**The biaxial strain in the (0001) plane required for a target strain normal to the plane of VC (WC type)**

The task is to find the biaxial strain in the (0001) plane at which VC (WC type) has a strain normal to the plane of -0.6 %, within 0.1 %, using MACE-MPA-0 in MACE. Calculations are available only at the following settings: -2, -1, +1 and +2 %.

The run at -2 % comes first and gives 1.2 %. The result is too high, and because a crystal that is stretched in a plane usually gets thinner across it, the next setting is +1 %. It yields -0.6 %. The result meets the target of -0.6 % within the tolerance, so no further run is needed. The search took two runs.